We have 9 films that contain oxygen. We want one with an ionisation energy of 5.96 eV, give or take 0.20 eV. Each candidate is calculated in turn with PBEsol in GPAW 26.7.0. Previous calculations already give one property for each candidate. That property is the mean nearest-neighbour distance. The table shows it.

```
candidate	crystal structure	film	mean nearest-neighbour distance (Å)
TaNO(010)	P2_1/c	10.1 Å	1.983
GeSnO4(010)	–	7 Å, O at the surface	1.883
Na2SO4(010)	Fddd	7.3 Å	1.723
AlInO3(11-20)	R3c	5.2 Å	1.916
MgO(001)	–	10 Å, Mg at the surface	2.102
Na2O(111)	antifluorite	12.8 Å	2.396
SiGeO4(001)	P-42_1m	11.1 Å	1.805
AlInCO(11-20)	P3m1	3.4 Å	1.878
HfSiO4(110)	I4_1/amd	4.7 Å	1.736
```

Earlier results on films that contain oxygen help here. Where the mean nearest-neighbour distance is larger, the ionisation energy is mostly lower. The next candidate is chosen on this basis.

The search begins with HfSiO4(110), which gives 7.87 eV.

We are above the target. We pick a crystal with a larger mean nearest-neighbour distance. That is TaNO(010), with 1.983 Å, and it gives 3.19 eV.

Linear estimate from the last two results: mean nearest-neighbour distance about 1.837 Å. Closest remaining candidate SiGeO4(001) (1.805 Å) gives 6.43 eV.

The linear estimate from the last two results is a mean nearest-neighbour distance of about 1.831 Å. Among the remaining candidates, AlInCO(11-20) is nearest, with 1.878 Å. The result is 5.11 eV.

The search ends here without a match. From the results so far and the rule that guided the search, the wanted crystal should have a mean nearest-neighbour distance between 1.805 Å and 1.878 Å. None of the untried candidates has a mean nearest-neighbour distance in that range. The closest result was that of SiGeO4(001), at 6.43 eV.